The aim here is to find the share of Na replaced by Li at which the lattice parameter a of NaI (rock salt) reaches 6.0627 Å, to within 0.0300 Å. This was done with calculations using PET-OMAD-S in UPET. The calculations were limited to the settings 0, 25, 75 and 100 %. Any answer therefore refers to one of these values rather than to a point in between.

I started at 0 %, which gives 6.4086 Å. The first run used the setting at one end of the available range, and the value it gave was too high. This meant that only the settings on one side of it were left to try, so the next run used 75 %, which gave 6.0503 Å.

Since this is within the tolerance, the search stopped at this point, having taken two runs. An interpolation between the runs suggests that exactly 6.0627 Å corresponds to about 72.4 %.